What we set out to find was the share of Cu replaced by Au that brought the lattice parameter c of YCu (CsCl type) to 6.03 Å within 0.01 Å, using PBEsol calculations in VASP. Only the settings 0, 33.3, 66.7 and 100 % are admissible for the calculations.

To begin with we ran at 100 %, and the result was 6.14 Å. That first run, at the outermost setting, gave a value that was too high. Nothing lay past it, so we went the other way to 66.7 %, and the result was 6.11 Å. Since the last step had not gone far enough, we went on past it to 0 %. That gave 5.93 Å. We drew a straight line through the last two points, which hit the target near 37 %. We ran at 33.3 %, the closest setting we had, and got 6.03 Å. So we had hit the target within the tolerance and stopped.